Which of 14 crystals that contain germanium has a band gap of 0.920 eV, within 0.200 eV? The band gap is calculated with HSEsol in VASP, one candidate at a time. Structures were not relaxed with the method used here but earlier, with PBEsol.

The mean atomic mass of each candidate is already known and is listed below:

| candidate | mean atomic mass (u) |
|---|---|
| GeTe (zinc blende) | 100.11 |
| SiGe (Pm) | 50.36 |
| GeO2 (P6_222) | 34.88 |
| Ti3GeO8 (C2/m) | 28.69 |
| CaLi2GeO4 (I-42m) | 23.82 |
| Ca6SiGeO2 (Imm2) | 37.32 |
| TiGeO4 (P2_1/c) | 30.75 |
| GeO2 (P4_2/mnm) | 34.88 |
| CoGe (P2_13) | 65.78 |
| Ge2SnTe3 (P-3m1) | 107.80 |
| GeSnO4 (Pmmm) | 42.56 |
| Ca6GeSnO2 (P4/mmm) | 46.38 |
| ZrPtGe (half-Heusler) | 119.64 |
| Si5GeSn2 (Cmm2) | 56.31 |

In earlier results for crystals that contain germanium, crystals with a higher mean atomic mass mostly show a smaller band gap. That is the rule used here to select candidates. We start with GeO2 (P6_222). Its band gap comes out as 5.132 eV. The result is too high, so the search moves to a higher mean atomic mass. For GeTe, with 100.11 u, the value is 0.000 eV. That is too low, so the next candidate should have a lower mean atomic mass: CoGe, with 65.78 u. It gives 0.000 eV. Too low. A lower mean atomic mass is needed, so SiGe (50.36 u) is next, giving 0.864 eV. This crystal matches the target of 0.920 eV within the tolerance, so it is the one we were looking for.